Search over thickness of a film with (100) faces for a set mean nearest-neighbour distance of CuSe2 (Pnnm)

At what thickness of a film with (100) faces does the mean nearest-neighbour distance of CuSe2 (Pnnm) reach 2.369 Å, within 0.001 Å? To be settled by PBEsol calculations in GPAW. Only 5, 7.5, 9.9 and 12.4 Å can be run, and nothing else is available.

At 12.4 Å the result is 2.386 Å. An end setting was used first and its value is too high. Only one side is left to search, and 7.5 Å comes next, with 2.369 Å. Inside the tolerance, so search finished. Total: two runs.